For NbCr2WN2 (P4/nmm), the biaxial strain in the (100) plane is varied until the strain normal to the plane reaches 1.46 % within 0.10 %. All runs use MACE-MPA-0 in MACE 0.3.16. Calculations can be performed at -1.5, -0.75, +0.75 and +1.5 % only.

The search starts at +0.75 %, where the result is −0.67 %.

−0.75 % is chosen next because the value is too low and a crystal that is stretched in a plane usually gets thinner across it. The calculation returns 0.72 %.

The last two runs define a straight line that meets the target at about −1.55 %. The nearest possible setting, −1.5 %, yields 1.49 %.

This is within the tolerance of the target, and the search ends after three runs.